We searched for the biaxial strain in the (001) plane at which Ga3InAs4 (P-43m) had a strain normal to the plane of -2.239 %, allowing a deviation of 0.200 %. All runs used PBEsol in the unnamed plane-wave code. We restricted ourselves to -2.4, -1.2, +1.2 and +2.4 %, because no calculations could be carried out at any other setting.

We started at -1.2 % and got 1.142 %. We were too high at this stage. Since a crystal that is stretched in a plane usually gets thinner across it, we moved to +1.2 %, on the side that should correct this. That run gave -1.123 %. Using a linear estimate from the last two runs, we expected the target at about +2.4 %. The run at +2.4 %, the nearest available setting, gave -2.311 %. The value lay within the tolerance, and the search was complete after three runs.